We look for the pressure that gives TlPbI2Br (P4/mmm) a volume per atom of 40.698 Å³, within 0.400 Å³, using PET-MAD-S 1.6 calculations in UPET. The available runs cover 0, 1.5, 3 and 6 GPa and nothing in between.

The first run, at 0 GPa, gives 46.047 Å³. It is known that pressure lowers the volume per atom. With the current value too high, the search moves to 3 GPa and obtains 40.923 Å³. The value meets the target of 40.698 Å³ within the tolerance. The search is complete after two runs.